At what shear strain between [100] and [010] does the mean nearest-neighbour distance of CoRhRu2 (P2/m) reach 2.5912 Å, within 0.0020 Å? Calculations with LDA in Quantum ESPRESSO answer the question. Runs were possible at a fixed set of values, namely 0, +1.12, +2.25 and +3.38 %.

At +1.12 %, the first calculation yields 2.5781 Å. This falls short of the target. With only one run, the right direction is unknown. A second run at +2.25 % gives 2.5654 Å. Following a straight line through the last two points leads to about 0.0 %. The nearest setting on offer is 0 %, and it yields 2.5907 Å. That is within the tolerance, so the search ends here.